# Matching a desired electron affinity across films that contain zinc

The aim was to identify, among 9 films that contain zinc, a crystal whose electron affinity is 3.56 eV to within 0.04 eV, with each candidate calculated in turn by HSE06 in VASP 6.6.1.

Table entries below give the mean nearest-neighbour distance of each candidate as known from earlier calculations.

| candidate | crystal structure | film | mean nearest-neighbour distance (Å) |
|---|---|---|---|
| SrZnAsF(100) | P4/nmm | 4.1 Å | 2.416 |
| KZnP(11-20) | P6_3/mmc | 8.1 Å | 2.567 |
| Ta2ZnO6(100) | P4_2/mnm | 9.5 Å | 1.904 |
| MgZn3Cd2S6(10-10) | P31m | 17.6 Å | 2.369 |
| ZnInAgTe3(010) | Cm | 8.9 Å | 2.677 |
| ZnHgS2(11-20) | R3m | 5.9 Å | 2.338 |
| MgZnSe2(110) | I-42d | 8.2 Å | 2.444 |
| ZnAlAsSe(11-20) | R3m | 6.0 Å | 2.407 |
| CdZnS2(110) | I-42d | 7.9 Å | 2.345 |

Earlier results for films that contain zinc show that those with a larger mean nearest-neighbour distance mostly have a smaller electron affinity. This guides the choice among the candidates.

For the first candidate, SrZnAsF(100), the calculation gives 2.89 eV.

As the result is too low, ZnHgS2(11-20) was taken next because of its smaller mean nearest-neighbour distance, 2.338 Å, and it gives 3.92 eV.

On a linear estimate, the target should be met at a mean nearest-neighbour distance near 2.365 Å. MgZn3Cd2S6(10-10), with a mean nearest-neighbour distance of 2.369 Å, is the nearest of the remaining crystals and gives 3.57 eV.

The search therefore ends with this crystal, which is the one that was sought.